**A search over films that contain arsenic for a target work function**

Take 14 films that contain arsenic. We look for a work function of 3.99 eV, with a tolerance of 0.06 eV. We calculate one crystal after another with PBEsol in GPAW 26.7.0. Earlier calculations already give the mean nearest-neighbour distance for each candidate. The table shows them.

| candidate | crystal structure | film | mean nearest-neighbour distance (Å) |
|---|---|---|---|
| ScTaGa2As2(110) | F222 | 8.8 Å | 2.5827 |
| Ba2AuPtAs2(11-20) | P-6m2 | 4.4 Å | 2.6745 |
| BaRh2AsP(100) | I4mm | 4.0 Å | 2.4714 |
| Ga3SbAs2(100) | I-4m2 | 6.2 Å | 2.4991 |
| MoGeAs(001) | – | 8 Å, As at the surface | 2.6834 |
| Co2AsP(010) | Pmn2_1 | 5.2 Å | 2.2464 |
| LiZrSiAs(100) | P4/nmm | 3.6 Å | 2.5011 |
| CsFe2As2(101) | I4/mmm | 7.2 Å | 2.5509 |
| RuAs(001) | Pnma | 6.3 Å | 2.4349 |
| TaNbAs2(010) | Imm2 | 6.9 Å | 2.5431 |
| TaNbAsP(010) | Cm | 6.7 Å | 2.4780 |
| BaAg2As2(100) | I4/mmm | 9.0 Å | 2.7211 |
| As3P(10-11) | R-3m | 21.7 Å | 2.4072 |
| CaCo2As2(101) | I4/mmm | 11.0 Å | 2.3882 |

Earlier results for films that contain arsenic show a trend. Those with a larger mean nearest-neighbour distance mostly have a smaller work function. We use this to guide the choice.

The first candidate is Co2AsP(010). Its work function comes out at 4.89 eV.

Too high. We move to RuAs(001), whose mean nearest-neighbour distance is larger at 2.4349 Å. That gives 4.99 eV.

The result for RuAs(001) moved away from the target. That goes against the rule of thumb. So the mean nearest-neighbour distance is not all that matters. Going to a larger mean nearest-neighbour distance because the value is too high: Ba2AuPtAs2(11-20), mean nearest-neighbour distance 2.6745 Å, result 3.30 eV.

Use the last two results for a linear estimate. It gives a mean nearest-neighbour distance near 2.5767 Å. The best match left is ScTaGa2As2(110), at 2.5827 Å, which gives 4.03 eV.

This meets 3.99 eV within the tolerance. So the search has found its crystal.